# Search for a target maximum zone-centre phonon frequency without LO shift among crystals of three elements

The maximum zone-centre phonon frequency without LO shift of 9 crystals of three elements is calculated one candidate after another with LDA in VASP 6.6.1, until one is within 20.0 cm⁻¹ of 335.5 cm⁻¹.

Values of the bulk modulus from earlier calculations are available for the candidates and are summarised below.

```
candidate,structure,bulk modulus (GPa)
HgCdSe2,P-4m2,57.79
NbSiC2,P6_3mc,211.82
NaTaO3,cubic perovskite,219.62
MgZnSe2,R3m,59.84
ZrGeO4,I-4m2,192.35
AlCuIr2,P4/mmm,272.47
Zn3Te2Se,P3m1,59.13
MgHgS2,R3m,63.42
TaSi2C3,I-4m2,217.86
```

The choice was guided by earlier results for crystals of three elements, in which a higher bulk modulus mostly comes with a higher maximum zone-centre phonon frequency without LO shift.

The search begins with TaSi2C3, which gives 800.6 cm⁻¹. Too high a value calls for a lower bulk modulus. The next candidate, Zn3Te2Se with 59.13 GPa, gives 223.2 cm⁻¹. The value is below the target, and MgHgS2, with a higher bulk modulus of 63.42 GPa, is tried next. It gives 341.1 cm⁻¹. This is the crystal being searched for, and the search ends after three runs.